This memo covers a search through 10 crystals that contain magnesium for a phonon-limited electron mobility at 300 K of 295.2 cm²/(V s), with a tolerance of 9.0 cm²/(V s). I run r2SCAN calculations in VASP 6.6.1 on one candidate at a time. For the mobility, the bands were fitted to HSE06 in VASP, and the electron–phonon couplings come from a GGA in Quantum ESPRESSO. From earlier calculations I already have the band gap of every candidate. They are listed here.

```
candidate          band gap (eV)
MgO (P4_2/mnm)               4.2
MgZrTlIr (F-43m)             0.8
Mg3BN3 (P4/mmm)              0.6
MgCdSe2 (P-4m2)              2.0
Mg2TeSe (R-3m)               1.0
BaMg2As2 (I4/mmm)            0.9
BaMg2Sb2 (I4/mmm)            0.7
MgSiN2 (I-42d)               4.0
MgO (rock salt)              5.7
MgO (NiAs type)              5.4
```

Earlier results for crystals that contain magnesium show that those with a larger band gap mostly have a higher phonon-limited electron mobility at 300 K. I used this to guide the choice. The first calculation, for MgSiN2, gives a phonon-limited electron mobility at 300 K of 280.0 cm²/(V s). Below the target, so next comes MgO (P4_2/mnm), whose band gap is larger at 4.2 eV. It gives 291.2 cm²/(V s). That is within tolerance of the target, so this is the crystal the search was for.